Calculations with PET-OMat-S in UPET 0.3.1 are used to find the share of Fe replaced by Mn at which the mean nearest-neighbour distance of LaFeSi (P4/nmm) comes to 2.5856 Å, to within 0.0040 Å. Calculations are available only at 0, 25, 50, 75 and 100 %.

Initially, a run is made at 100 %. It returns 2.6292 Å. A value that is too high at the very edge of the range leaves only one direction open. Accordingly, 75 % is tried next, with a result of 2.6089 Å. A linear estimate from the last two runs places the target at about 46 %. The run is made at 50 %, the nearest available setting, and gives 2.5842 Å. This satisfies the tolerance. The search therefore ends, having required three runs in total.

The runs described above are listed below in the order in which they were carried out.

```
share replaced (%),mean nearest-neighbour distance (Å)
100,2.6292
75,2.6089
50,2.5842
```